### Finding the biaxial strain in the (001) plane at which ZrO2 (P4_2/nmc) reaches a target minimum optical phonon frequency

For ZrO2 (P4_2/nmc), which biaxial strain in the (001) plane brings the minimum optical phonon frequency to 121 cm⁻¹? We accept a result within 2 cm⁻¹. Calculations are done with PBE, using SIESTA. The setting is limited to a fixed set. It can take -3.6, -2.4, -1.2 and 0 %, and nothing in between.

First run: 0 %. Result: 87 cm⁻¹.
As the first run was made at an end of the range and fell short, there is just one direction left to explore. Trying -1.2 % gives 100 cm⁻¹.
The last two runs define a straight line. It meets the target at roughly -3.1 %. At -3.6 %, the nearest setting, we get 132 cm⁻¹.
The linear estimate from the last two runs is about -2.8 %. We take -2.4 %, the closest available setting. The result is 121 cm⁻¹.
Close enough. The search stops after four runs.

The table sums up the runs. The rows follow the order of calculation.

| strain (%) | min. optical phonon at Γ (cm⁻¹) |
|---|---|
| 0 | 87 |
| -1.2 | 100 |
| -3.6 | 132 |
| -2.4 | 121 |